The exercise asked at which pressure the mean nearest-neighbour distance of NbTe2 (C2/m) reached 2.740 Å, within 0.001 Å. Calculations with PBE+D3(BJ) in the unnamed plane-wave code were used to answer it. Only 0, 1.5, 3 and 6 GPa were open to calculation, so the answer had to be chosen from among these values.

The first run, at 6 GPa, gave 2.711 Å.

At this stage the value was too low. It is known that pressure usually brings the atoms closer together. The search therefore continued with 1.5 GPa, and the result was 2.732 Å.

A straight line through the last two runs reached the target at about -0.2 GPa. The nearest available setting was 0 GPa, which gave 2.740 Å.

The result was close enough to 2.740 Å, within the tolerance, and the search stopped here.